The question addressed is which biaxial strain in the (001) plane gives MnInPd2 (Heusler) a magnetocrystalline anisotropy per volume of 0.42 MJ/m³ to within 0.02 MJ/m³. The answer comes from a series of r2SCAN calculations in the unnamed code. Runs are possible only at the following settings: 0, +1, +2 and +3 %.

At 0 %, the starting point, the result is 0.00 MJ/m³. With the starting setting at the edge of what is available and its result below the target, the search can only proceed in one direction. It moves to +1 %, where the calculation returns 0.12 MJ/m³. A linear estimate based on the last two runs gives about +3.5 %, and the run at the nearest available setting, +3 %, results in 0.43 MJ/m³. The result is within the tolerance, so the workflow accepts it and stops the search.